**Screening crystals that contain scandium by formation energy**

The task: find one of 10 crystals that contain scandium whose formation energy is −1.4189 eV/atom, within 0.0700 eV/atom. We calculate candidates one by one with r2SCAN+rVV10 in the unnamed code. The table below shows the mean nearest-neighbour distance for each candidate, taken from earlier calculations.

\begin{tabular}{lr}
\hline
candidate & mean nearest-neighbour distance (Å) \\
\hline
Y2ScAl3N6 (C2/m) & 2.1321 \\
ScIn3O6 (R3) & 2.0987 \\
MgSc2N (P6\_3/mmc) & 2.4701 \\
ScInGe2S5 (P3m1) & 2.5260 \\
ScTi2BiO6 (R3) & 2.0470 \\
ScAl3Ga4O12 (P1) & 1.8284 \\
Sc3GaInN5 (R3m) & 2.2201 \\
YScInN3 (I4mm) & 2.2647 \\
ScAgS2 (P3m1) & 2.5002 \\
YSc2Al3N6 (Cm) & 2.0131 \\
\hline
\end{tabular}

Among crystals that contain scandium, a larger mean nearest-neighbour distance mostly goes with a higher formation energy, as earlier results show. This guides our next pick.

Candidate one is ScInGe2S5. The calculation gives −0.9232 eV/atom.

Too high. YScInN3 has a smaller mean nearest-neighbour distance, 2.2647 Å. Its result is −1.3859 eV/atom.

This is within the tolerance of the target, and the search stops after two runs.